Screening crystals that contain phosphorus for a specified Young's modulus

The aim is to find, among 12 crystals that contain phosphorus, one with a Young's modulus of 287.60 GPa, within 9.00 GPa. Candidates are calculated one by one with PET-OMat-S in UPET. The table lists the mean nearest-neighbour distance of every candidate, taken from earlier calculations.

```
candidate          mean nearest-neighbour distance (Å)
Y4P3N (Pm-3m)                                     2.76
Ga2InBi2P (P3m1)                                  2.64
BaSrPCl (P4/mmm)                                  3.17
GaInP2 (P-4m2)                                    2.45
Ta4P3C (Pm-3m)                                    2.47
CaCoPdP2 (I-4m2)                                  2.47
AlIn2Sb2P (P3m1)                                  2.62
AlIn2As2P (Cm)                                    2.49
Al3Ga3P2N4 (Cm)                                   2.01
In2AsP (R-3m)                                     2.80
BPC2 (P222_1)                                     1.71
Al3BSbAs2P (Amm2)                                 2.27
```

Trend from earlier results, limited to crystals that contain phosphorus: larger mean nearest-neighbour distance, mostly lower Young's modulus. Candidates are picked accordingly. First calculated: Al3BSbAs2P, at 116.22 GPa. To bring the value up, BPC2 is taken next, with a smaller mean nearest-neighbour distance of 1.71 Å. It gives 554.36 GPa. A straight line through the last two results puts the target at a mean nearest-neighbour distance of about 2.05 Å. Of the remaining candidates, Al3Ga3P2N4 comes nearest, with 2.01 Å. It gives 204.70 GPa. Outcome: none. Interval for the mean nearest-neighbour distance, from the results and the search rule: 1.71 Å to 2.01 Å. Untried candidates in that interval: none. Closest result: Al3Ga3P2N4, 204.70 GPa.